Search for a given formation energy among crystals that contain tantalum

Among 11 crystals that contain tantalum, the one sought has a formation energy of 0.5141 eV/atom, allowing 0.1000 eV/atom. Its formation energy is obtained candidate by candidate with LDA in SIESTA.

The mean atomic mass of each candidate is already known:

```
candidate,structure,mean atomic mass (u)
TaVWMoO11,R3m,45.84
Cs2RbTaS8,I-42m,65.73
Ta4Ge3Sn2C3,P3m1,101.26
HfTaVN3,P3m1,75.40
TiTa2W,Heusler,148.40
TiTa2Si6,C222,64.25
TaNb3As2P2,Pmm2,83.93
TaNb3C4,P-6m2,63.46
TaSbC2,P3m1,81.68
BaNaTa2O6,P4/mmm,61.82
K2TaNbO6,P4/mmm,44.80
```

In earlier results for crystals that contain tantalum, crystals whose mean atomic mass is higher mostly had a higher formation energy. The search follows this rule within the family.

1. TiTa2Si6 comes first. Its formation energy is -0.6296 eV/atom.
2. Since the result falls short of the target, TaNb3As2P2 follows, its mean atomic mass being higher at 83.93 u. The result is -0.8901 eV/atom.
3. Contrary to the rule of thumb, TaNb3As2P2 lands further from the target. Other factors besides mean atomic mass play a part. With the result too low, Ta4Ge3Sn2C3 is chosen for its higher mean atomic mass of 101.26 u. It returns 0.5442 eV/atom.

This crystal matches the target of 0.5141 eV/atom and is the one that was looked for. The search ends after three runs.